How we picked a crystal by its transverse speed of sound from crystals that contain antimony

Here the task was to find, among 11 crystals that contain antimony, a crystal with a transverse speed of sound of 2.56 km/s (tolerance 0.03 km/s). We worked through them one by one with PET-OMat-S+D3(BJ) calculations in UPET 0.3.1. The table below gave the mean nearest-neighbour distance for every candidate, taken from earlier calculations.

| candidate | mean nearest-neighbour distance (Å) |
|---|---|
| CsZnSb (P-6m2) | 3.08 |
| Sr3SbCl3 (Pm-3m) | 3.12 |
| InAlSb2 (R3m) | 2.71 |
| In4SbAsP2 (Amm2) | 2.61 |
| LuY2Ni3Sb3 (P3m1) | 2.68 |
| RbMgSb (P4/nmm) | 3.17 |
| Ga5InSb6 (P3m1) | 2.67 |
| GaIn3Sb4 (P-43m) | 2.74 |
| Ga2In2Sb3As (Cm) | 2.61 |
| Ga5Sb3AsP (P1) | 2.48 |
| Al2In4SbAs5 (Cm) | 2.56 |

We relied on a trend from earlier results for crystals that contain antimony: a larger mean nearest-neighbour distance mostly came with a lower transverse speed of sound.

1. We picked InAlSb2 to start with, and it came out at 2.00 km/s.
2. With the result below the target, we chose Ga5Sb3AsP, which had a smaller mean nearest-neighbour distance at 2.48 Å, and got 2.56 km/s.

This was the crystal we wanted, so we stopped there.